A screen of crystals that contain magnesium for a chosen minimum direct gap

We screened 11 crystals that contain magnesium for a minimum direct gap of 1.76 eV, within 0.20 eV, by calculating one candidate at a time with r2SCANh in VASP. All calculations used structures previously relaxed with PBEsol.

For all candidates, the mean atomic mass was available beforehand and is listed below.

| candidate | structure | mean atomic mass (u) |
|---|---|---|
| Mg2Hg2SeS3 | P3m1 | 78.12 |
| MgS | rock salt | 28.18 |
| Mg5ZnO6 | Cmmm | 23.57 |
| MgScS2I | I-4m2 | 52.06 |
| SrMgHfTiO6 | Pmm2 | 43.43 |
| MgPb2Se2S | Cmc2_1 | 104.78 |
| Mg5ZnS6 | Cmmm | 31.61 |
| MgZnTe2 | P3m1 | 86.22 |
| MgScTe2I | I-4m2 | 90.27 |
| MgCd2Se3 | P3m1 | 81.01 |
| MgZnSbI | P3m1 | 84.59 |

For crystals that contain magnesium, earlier results indicated that the minimum direct gap was mostly smaller when the mean atomic mass was higher. The choice of candidates followed this trend.

We began with Mg5ZnS6, which gave 2.81 eV. This result was too high, so a crystal with a higher mean atomic mass was taken next: SrMgHfTiO6, with 43.43 u, gave 4.15 eV. The value for SrMgHfTiO6 did not follow the rule of thumb and lay further from the target. The mean atomic mass alone thus did not decide the outcome, and the search proceeded. As the result was too high, MgZnTe2 followed, with a higher mean atomic mass of 86.22 u. It gave 2.42 eV. A linear estimate from the last two results indicated a mean atomic mass of about 102.54 u. The nearest remaining candidate, MgPb2Se2S (104.78 u), yielded 1.84 eV. The result met the target of 1.76 eV within the tolerance, and this crystal was taken as the one sought.